**Determination of the share of Na replaced by Li that yields a target maximum zone-centre vibration frequency in NaNO2 (Imm2)**

At which share of Na replaced by Li does the maximum zone-centre vibration frequency of NaNO2 (Imm2) attain 1316.0 cm⁻¹, within a tolerance of 0.9 cm⁻¹? This question is addressed by PBE calculations in VASP. Calculations could be carried out only at 0, 33.3, 66.7 and 100 %.

The first run, at 100 %, gives 1333.1 cm⁻¹. A result that is too high at the outermost setting leaves only one direction open. The subsequent run therefore used 66.7 %, for which the value was 1325.0 cm⁻¹.

A straight line through the last two runs reaches the target at approximately 30 %. The nearest available setting, 33.3 %, gives 1318.2 cm⁻¹. The last step went in the right direction but not far enough, so the next run is made further on, at 0 %. It gives 1315.9 cm⁻¹. With this result inside the tolerance, the search is complete after four runs in total.